### Dependence of the in-plane stress of Ag2Te (P2_1/c) on biaxial strain in the (001) plane

A target in-plane stress of -0.49 GPa for Ag2Te (P2_1/c), within 0.09 GPa, is approached by varying the biaxial strain in the (001) plane, with each run computed using SevenNet-l3i5 in SevenNet. No settings other than -1.5, -0.75, +0.75 and +1.5 % were available for the calculations.

The search is started at -1.5 %, where -0.95 GPa is obtained. The current value was too low. Given that more stretching needs more tensile stress, a run at -0.75 % was carried out, and -0.47 GPa was found. With this value, the target of -0.49 GPa is reached within the tolerance after two runs, and the search was stopped.